The strain along [1-100] under uniaxial stress at which the transverse strain of CdTe (wurtzite) attains 0.33 %, to within 0.03 %, is to be determined. For this purpose, calculations are carried out with PBEsol using VASP. The settings open to calculation are restricted to -1, -0.5, +0.5 and +1 %.

At +0.5 %, the first run yields -0.17 %. The value obtained so far is too low. Since a crystal that is stretched in one direction usually shrinks across it, the next run is made at -1 %, which gives 0.34 %. The tolerance is thereby met, and no further runs are needed. Interpolated between the runs, the setting for exactly 0.33 % is about -0.971 %.